At which biaxial strain in the (001) plane does the minimum direct gap of ZnSiAs2 (I-42d) come to 1.298 eV, within a tolerance of 0.002 eV? Calculations with PBE, carried out in Quantum ESPRESSO 7.5, are used to answer this. The crystal structures used in these calculations had previously been relaxed with PBEsol. Runs were possible at -3, -2, -1 and 0 % only, and the discussion below is confined to these settings.

The first calculation, at 0 %, gives 1.134 eV. An extreme setting was chosen for the first run, and the result falls short of the target. Consequently the search is confined to one side of the range. The next run, at -2 %, returns 1.295 eV. Proceeding in the same direction, as the last step was insufficient, the next run at -3 % yields 1.299 eV. As this value is within the tolerance of the target, the search is concluded, having required three runs in total.